**Search among crystals that contain arsenic for a given volume per atom**

A volume per atom of 23.6 Å³, within 0.5 Å³, is the target for a search among 11 crystals that contain arsenic. The calculations use PBEsol+D3(BJ) in VASP 6.6.1, one candidate after another. Known values of the mean atomic mass for all candidates:

| candidate | structure | mean atomic mass (u) |
|---|---|---|
| Al2In4As5P | P3m1 | 76.57 |
| Mg2AsN3 | Cmc2_1 | 27.59 |
| Ga4SbAs3 | P-43m | 78.18 |
| Al4SbAs3 | P-43m | 56.81 |
| TlAs | zinc blende | 139.65 |
| Ga2In2SbAs3 | Pm | 89.45 |
| Al2AsP | P-4m2 | 39.96 |
| RbZn4As3 | P4/mmm | 71.47 |
| Al2In2BiAs3 | Pm | 89.67 |
| ZnCdAsBr | R3m | 83.15 |
| As2TeC2 | P-3m1 | 60.29 |

Earlier results for crystals that contain arsenic show that those with a higher mean atomic mass mostly have a larger volume per atom. This guides the choice among the candidates.

1. Starting with Al2AsP, the result is 21.1 Å³.
2. Since the value lies below the target, Al4SbAs3 is chosen next for its higher mean atomic mass of 56.81 u. It yields 23.8 Å³.

This crystal meets the target of 23.6 Å³ within the tolerance and is the one that was looked for.